**Finding the biaxial strain in the (0001) plane that gives ZnCdSeS (P3m1) a chosen maximum zone-centre phonon frequency without LO shift**

The question here is at which biaxial strain in the (0001) plane the maximum zone-centre phonon frequency without LO shift of ZnCdSeS (P3m1) reaches 285.80 cm⁻¹, within 0.70 cm⁻¹. We answer it with PBE calculations in GPAW. The list of possible settings is short: -2.4, -1.2, 0, +1.2 and +2.4 %. Nothing outside that list can be run.

A first run at 0 % gives 281.74 cm⁻¹. The result is too low, and we need a second point to know which way to move. At -1.2 % we get 285.64 cm⁻¹. This one is on target: -1.2 % gives 285.64 cm⁻¹. In all, we needed two runs.